The aim of this part was to find the pressure at which the volume per atom of NiIrRu2Si8 (R3m) reached 14.9 Å³, within 0.1 Å³. To answer this, calculations were run with PBE in the unnamed plane-wave code. For this question, the available settings were 0, 5, 10, 15 and 20 GPa, and each run used one of these values.

The first run, at 15 GPa, gave 13.7 Å³.
At this point the value was too low. From physics, pressure lowers the volume per atom. Following this, 10 GPa was run next and gave 14.0 Å³.
The last two runs, joined by a straight line, pointed to about −5.0 GPa. Since the nearest available setting was 0 GPa, the run was made there. It gave 14.9 Å³.
This met the target of 14.9 Å³ within the tolerance, so the search was complete.

The table below gives every run that was made, in the order in which it was done.

```
pressure (GPa)  volume per atom (Å³)
15                              13.7
10                              14.0
0                               14.9
```